## Finding the strain along [111] under uniaxial stress that gives TiN (rock salt) the mean nearest-neighbour distance I want

The aim is to locate the strain along [111] under uniaxial stress for which the mean nearest-neighbour distance of TiN (rock salt) comes to 2.1267 Å within 0.0006 Å, using optB88-vdW in VASP. Runs are only possible at 0, +0.8, +1.6 and +2.4 %, so the answer has to come from one of those settings.

A first calculation at 0 % comes out at 2.1227 Å. Because stretching a crystal usually moves its atoms apart, a result that is too low points toward +0.8 %. Running that setting gives 2.1254 Å. The last step went the right way but not far enough, so the next run is further on at +1.6 %, giving 2.1283 Å. Both +0.8 % and +1.6 % were run, and the target of 2.1267 Å sits between their results, but neither is close enough to count. Of the two, +0.8 % is closer at 2.1254 Å. Drawing a straight line between the two results gives an estimate of about +1.16 %.

To keep track of everything, I have put all the runs in one table, in the order they were done.

```
strain (%)  mean nearest-neighbour distance (Å)
0                                        2.1227
0.8                                      2.1254
1.6                                      2.1283
```